Calculations with PBE, run in the unnamed plane-wave code, are made one candidate at a time to find which of 11 crystals of space group P4/mmm that contain oxygen reaches a density of states near the Fermi level of 0.32 states/eV per atom, within 0.02 states/eV per atom. The table lists the volume per atom of each candidate, taken from earlier calculations.

```
candidate,volume per atom (Å³)
TaSnPb2O6,14.233
Sr2HfTaO6,13.838
LuYTi2O6,11.653
Sr2ZrNbO6,13.958
SrCaNb2O6,13.206
LaYV2O6,11.520
NbRuPb2O6,13.176
ZrNbPb2O6,14.169
LiNb2BiO6,13.069
Ca2RuSnO6,12.728
LaPrV2O6,11.688
```

The choice here is guided by earlier results for crystals of space group P4/mmm that contain oxygen: a larger volume per atom mostly comes with a lower density of states near the Fermi level. We start with Sr2HfTaO6, which gives 0.24 states/eV per atom. The value falls short of the target, so the next choice is NbRuPb2O6, whose volume per atom is smaller at 13.176 Å³. Its result is 0.28 states/eV per atom. A linear estimate based on the last two results points to a volume per atom of about 12.514 Å³, and Ca2RuSnO6, the nearest remaining candidate at 12.728 Å³, yields 0.29 states/eV per atom. Since the value is too low, we turn to LaPrV2O6, with a smaller volume per atom of 11.688 Å³. The result is 1.24 states/eV per atom. No match was found. The expected volume per atom lies between 11.688 Å³ and 12.728 Å³, based on the results collected and on the rule that steered the search. None of the candidates not yet tried falls inside this interval. The one that came closest was Ca2RuSnO6, with 0.29 states/eV per atom.